## Looking through crystals that contain tantalum for the right density

The task here is to pick out, from 12 crystals that contain tantalum, one with a density of 3.58 g/cm³ to within 0.30 g/cm³. The density is calculated one crystal after another, using PBE in VASP 6.6.1.

Known mean atomic mass for all candidates:

```
candidate,mean atomic mass (u)
K3TaO3 (Cmcm),49.46
Ta4In (I4/m),167.72
Ta2SiN2 (P-3m1),83.60
TaAl3O (Pm-3m),55.58
Zr2Ta (cubic Laves),121.13
LiTaO2 (P-3m1),54.97
Ta3Cr (Cu3Au type),148.71
Ta2AlF3 (P-62m),74.31
Ta6Mo (Im-3m),168.81
Ta3BN3 (P4mm),85.10
Ta2NbN3 (P-62m),82.80
TaIn2 (P6/mmm),136.86
```

The choice leans on earlier results for crystals that contain tantalum, where a higher mean atomic mass has mostly meant a higher density.

1. The first run is for Ta2NbN3: 11.93 g/cm³.
2. That's too high, so next is a crystal with a lower mean atomic mass: K3TaO3, at 49.46 u. It gives 3.54 g/cm³.

This result fits, so this crystal is the answer and the search ends.